The search covers 11 crystals that contain tantalum and seeks a formation energy of −0.680 eV/atom, within 0.050 eV/atom. Each step is one PBE+D3(BJ) calculation in VASP 6.6.1.

From earlier calculations, the candidates have the following mean nearest-neighbour distances:

```
candidate          mean nearest-neighbour distance (Å)
TaNbO4 (Cm)                                     2.0307
TaBiSe4 (P2/m)                                  2.6406
ZrTaW2SeS7 (Pm)                                 2.4448
TaBiPI (P3m1)                                   2.8407
Ta4WS8 (P-3m1)                                  2.4611
Ta2Se3S2 (C2/m)                                 2.4649
TaGaSe4 (P2/m)                                  2.5575
Ti3TaS8 (P-3m1)                                 2.4217
TaInAs2Cl2 (Pm)                                 2.5487
TaWAs2Cl2 (P-6m2)                               2.6262
TaW3Te2Se6 (Pm)                                 2.5763
```

Since earlier results for crystals that contain tantalum mostly pair a larger mean nearest-neighbour distance with a higher formation energy, the search is guided by the mean nearest-neighbour distance.

The first candidate is TaInAs2Cl2. Its formation energy comes out as −0.388 eV/atom. To lower the result, the next crystal has a smaller mean nearest-neighbour distance: Ta4WS8, 2.4611 Å, giving −1.013 eV/atom. By a straight line through the last two points, the target lies near a mean nearest-neighbour distance of 2.5078 Å. Ta2Se3S2, with 2.4649 Å, comes closest and gives −0.708 eV/atom. This matches the target of −0.680 eV/atom, so this crystal is the one sought. The search ends after three runs.